Which of 11 crystals of space group P-4m2 has an elastic constant C11 of 603.5 GPa, within 20.0 GPa? To answer this, we calculate the elastic constant C11 with PET-OMat-S in UPET 0.3.1, one candidate at a time. Earlier calculations already give the volume per atom of each candidate, as listed in the table below.

| candidate | volume per atom (Å³) |
|---|---|
| Fe3Pd3Pt2 | 14.3 |
| MnFeNi3Cu3 | 11.6 |
| Si14GeC | 19.0 |
| V3C2F | 11.0 |
| AlInB2N4 | 9.2 |
| TaSiGe2 | 23.4 |
| GeC3 | 8.7 |
| Mg2Co3Ni3C2 | 10.9 |
| Zn3CdSe4 | 25.1 |
| SiC3 | 8.1 |
| Ti2Al3Co3 | 13.3 |

For crystals of space group P-4m2, a larger volume per atom has mostly gone together with a lower elastic constant C11 in earlier results. We use this to decide which candidate to try.

The search starts with MnFeNi3Cu3, which gives 195.8 GPa. Below the target: a smaller volume per atom is needed, and SiC3, at 8.1 Å³, gives 606.1 GPa. Since the result lies within the tolerance of the target, this is the crystal we were searching for.